## Matching a wanted effective electron mass within crystals that contain arsenic

The task: find, among 15 crystals that contain arsenic, a crystal whose effective electron mass is 0.74 mₑ within 0.02 mₑ. We run GLLB-SC in GPAW, one candidate at a time. We used structures already relaxed with PBEsol and did not relax them again.

Earlier calculations give the minimum direct gap of each candidate. The table below lists them.

```
candidate,minimum direct gap (eV)
AlGaAsP (P3m1),2.12
Ca2AsCl (P3m1),3.68
Ga5SbAs4 (Imm2),0.35
Mg4ZnCdAs4 (Pm),1.21
Ga3SbAsP (Imm2),0.74
Al2GaIn3As3P3 (Cm),1.97
Ga5As3P2 (Cm),1.73
B3AsP2 (Pmm2),1.76
Al2InAs3 (Imm2),2.10
Ga2AsP (Cm),1.65
SrZnCdAs2 (P3m1),0.53
SrGa2As2 (P2_1/c),2.14
TaAsO4 (Cmmm),2.19
AlGa2InAs4 (P-4m2),1.00
Al3GaSb3As (Cm),1.05
```

In earlier results for crystals that contain arsenic, the effective electron mass was mostly larger where the minimum direct gap was larger. This tells us which candidate to try next.

1. First up is B3AsP2, which gives 0.31 mₑ.
2. Below the target, so a larger minimum direct gap is next: TaAsO4 with 2.19 eV. Result: 0.48 mₑ.
3. Since that is too low, we choose Ca2AsCl, with a larger minimum direct gap of 3.68 eV, and obtain 0.73 mₑ.

That matches the target 0.74 mₑ within the tolerance, so this is the crystal we wanted.